Among 12 crystals of three elements, one with an elastic constant C44 of 33 GPa to within 3 GPa was sought. Candidates were calculated one at a time with PET-OMat-S in UPET. Each candidate's volume per atom has been obtained in earlier calculations. The values are summarised in the following table.

| candidate | structure | volume per atom (Å³) |
|---|---|---|
| CoCu4O5 | P3m1 | 11.680 |
| Zn5CuTe6 | P3m1 | 28.881 |
| TiSn3S8 | R-3m | 23.411 |
| Pb5Se3S2 | R-3m | 28.807 |
| CdPb3S4 | R-3m | 25.397 |
| Pb2SeS | P3m1 | 35.242 |
| AlIn2Sb3 | I-4m2 | 34.280 |
| ZrV2C3 | I4/mmm | 10.490 |
| Mg3PbS4 | Pm-3m | 20.737 |
| In5SbP4 | I-4m2 | 28.297 |
| ThAl2Au2 | P4/nmm | 20.381 |
| Hf5Al2C3 | R-3m | 15.939 |

In earlier results for crystals of three elements, a larger volume per atom usually came with a lower elastic constant C44. Candidates were selected with this in mind. For Zn5CuTe6, the first candidate, the result is 14 GPa. Since the value is below the target, the next choice is CdPb3S4, whose volume per atom is smaller at 25.397 Å³. The result is 26 GPa. The linear estimate based on the last two results is a volume per atom of about 23.365 Å³. Of the candidates not yet calculated, TiSn3S8 (23.411 Å³) lies nearest and yields 24 GPa. The result for TiSn3S8 moved away from the target, contrary to the rule of thumb, so the volume per atom is evidently not all that counts. Since the value falls short, a candidate with a smaller volume per atom comes next. That is Mg3PbS4 (20.737 Å³), which gives 34 GPa. This matches 33 GPa within the tolerance, and the search ends with this crystal.